At which biaxial strain in the (110) plane does the lattice thermal conductivity at 300 K of InP (zinc blende) come to 69.7 W/(m K), within 0.6 W/(m K)? Calculations with PET-MAD-S 1.6, run in UPET, are used to answer this. Runs can be performed at the following settings only: -2.25, -1.5, -0.75 and 0 %.

A first run at -0.75 % gives 73.5 W/(m K).

The result exceeds the target. To learn the direction, a second run is made at 0 %. It gives 74.8 W/(m K).

The step went the wrong way, so -1.5 %, on the other side, is tried next. It gives 71.0 W/(m K).

A linear estimate from the last two runs puts the target near -2.01 %. The closest setting available is -2.25 %, which gives 68.2 W/(m K).

The search ends without a match. Between -2.25 % and -1.5 %, which are adjacent settings, the target of 69.7 W/(m K) is crossed, but neither result is within the tolerance. Closest: -1.5 %, giving 71.0 W/(m K). By linear interpolation, the target would be reached at about -1.85 %.

The runs are collected in the following table, in the order in which they were carried out.

<table>
<tr><th>strain (%)</th><th>lattice thermal conductivity at 300 K (W/(m K))</th></tr>
<tr><td>-0.75</td><td>73.5</td></tr>
<tr><td>0</td><td>74.8</td></tr>
<tr><td>-1.5</td><td>71.0</td></tr>
<tr><td>-2.25</td><td>68.2</td></tr>
</table>